At which biaxial strain in the (11-20) plane does the in-plane stress of Mg2GeSnO6 (R3) reach −3.53 GPa, within 0.60 GPa? This is answered here by calculations with PBE in VASP. Keep in mind that runs exist only for -2, -1, +1 and +2 %, so the answer must be one of these settings.

The first run, at −2 %, gives −6.88 GPa.

The value so far is too low. Since more stretching needs more tensile stress, the next setting to try is −1 %, which gives −3.32 GPa. Since this lies within the tolerance, the search is finished.